The task is to find the pressure that brings the band gap of YNbO4 (P-4m2) to 2.07 eV, within 0.01 eV, with r2SCAN calculations in GPAW. No settings other than 0, 5, 10, 15 and 20 GPa were accessible to the calculations.

Starting at 0 GPa, the result is 2.10 eV. The value from the first run, made at an extreme setting, exceeds the target. With the search thus confined to one side, 5 GPa follows and gives 2.09 eV.

Drawn through the last two runs, a straight line meets the target at about 15.0 GPa. The next run is at 15 GPa, the nearest setting, and gives 2.04 eV. A linear estimate from the last two runs puts the target near 9.0 GPa. The closest setting available is 10 GPa, which gives 2.07 eV. The result meets the target of 2.07 eV within the tolerance, so the search stops here.